### Finding the right ionisation energy among films with (010) faces

Using VASP 6.6.1 with PBEsol, we calculate the ionisation energy of 11 films with (010) faces one at a time until one comes within 0.1 eV of 5.8 eV. Earlier calculations give the mean nearest-neighbour distance of each candidate, as listed below.

```
candidate,crystal structure,film,mean nearest-neighbour distance (Å)
GaIn2As3(010),Cc,6.3 Å,2.50
GaInN2(010),Cm,10.1 Å,1.96
Ag2O3(010),Fdd2,9.6 Å,1.97
In3SbAsP(010),Imm2,8.7 Å,2.62
ZnHg2Te2S(010),Imm2,8.8 Å,2.56
La2MgTiO6(010),P2_1/c,11.1 Å,2.02
Sc2TiSiO7(010),Cm,13.0 Å,1.78
SiGeO4(010),Pc,14.1 Å,1.65
NaBiS2(010),Fdd2,8.7 Å,2.67
Ge2Sb2Te5(010),Cm,6.0 Å,2.74
Al2GaSb3(010),Cm,13.0 Å,2.65
```

Earlier results for films with (010) faces show that those with a larger mean nearest-neighbour distance mostly have a lower ionisation energy, which helps guide the choice here.

We begin with Ag2O3(010), whose ionisation energy comes out as 6.6 eV. The last result is too high, which points to a crystal with a larger mean nearest-neighbour distance. For GaIn2As3(010), with 2.50 Å, we get 5.0 eV. Since the result is below the target, the next candidate should have a smaller mean nearest-neighbour distance. We pick La2MgTiO6(010) (2.02 Å), which gives 5.8 eV. So this crystal is the one sought, found in three runs.